Calculations with vdW-DF-cx in VASP are run on one candidate at a time to find which of 10 elemental crystals has a shear modulus of 24.13 GPa, within 6.00 GPa. The table sets out the volume per atom of every candidate, as known from earlier calculations.

```
candidate     volume per atom (Å³)
Ta (bcc)                    17.755
Al (fcc)                    16.350
Pt (fcc)                    15.171
Pd (fcc)                    14.619
Rh (fcc)                    13.550
Cu (fcc)                    11.492
Ni (fcc)                    10.453
Sn (diamond)                35.284
Ir (fcc)                    14.216
Se (P3_121)                 24.240
```

Earlier results suggest that, within elemental crystals, the shear modulus is mostly lower where the volume per atom is larger. This informs the next choice. A first calculation, for Ir, gives 238.09 GPa. That is too high. The next candidate has a larger volume per atom: Sn (35.284 Å³), which gives 20.88 GPa. The search ends with this crystal, which meets the target after two runs.